The aim is to find the biaxial strain in the (110) plane at which CdCu2SnTe4 (I-42m) has a strain normal to the plane of −1.7 %, to within 0.2 %. The runs use r2SCAN in VASP. The available settings are -2.4, -1.2, +1.2 and +2.4 %, and no others.

The search begins at −2.4 %, with a result of 2.1 %.

We are too high at the moment. Since a crystal that is stretched in a plane usually gets thinner across it, +1.2 % is the sensible next step. It comes out at −0.9 %.

The last two runs, joined by a straight line, point to about +2.2 %. So the next run is at +2.4 %, the nearest setting available, and it gives −1.8 %.

That matches −1.7 % within the tolerance, so no more runs are needed.